Among 13 films with (010) faces, a crystal is sought with an ionisation energy of 8.06 eV, within a tolerance of 0.07 eV. The ionisation energy of each candidate is calculated in turn with PBEsol, using VASP 6.6.1. Earlier calculations provide the band gap for every candidate, as given in the following table.

| candidate | crystal structure | film | band gap (eV) |
|---|---|---|---|
| Zn2CdHg3Te6(010) | Cm | 6.7 Å | 1.602 |
| AlGaIn2P4(010) | Cm | 8.0 Å | 1.664 |
| ZnCd3HgTe5(010) | Cm | 9.1 Å | 1.278 |
| Ga3Sb2As(010) | Imm2 | 12.7 Å | 0.299 |
| Ga2In2BiP3(010) | Cm | 4.1 Å | 1.435 |
| AlB3P2N2(010) | Cm | 4.6 Å | 0.321 |
| Sc2AlIn3N6(010) | C2/m | 14.4 Å | 0.414 |
| ZnInAgTe3(010) | Cm | 6.7 Å | 0.827 |
| Hg6Te5Se(010) | Cm | 6.8 Å | 0.710 |
| Cd3Se2S(010) | Cmc2_1 | 7.4 Å | 1.410 |
| AlGaInSb3(010) | Imm2 | 8.9 Å | 0.565 |
| TiO2(010) | Pbca | 4.6 Å | 3.373 |
| LiC(010) | Immm | 12.1 Å | 2.606 |

The choice is guided by a trend in earlier results for films with (010) faces: those with a larger band gap mostly show a higher ionisation energy.

The first candidate is AlGaInSb3(010), for which the ionisation energy comes out as 4.64 eV.

To raise the result, the search moves to a larger band gap, selecting TiO2(010) (3.373 eV). The value obtained is 8.08 eV.

This crystal thus satisfies the criterion, and the search ends here.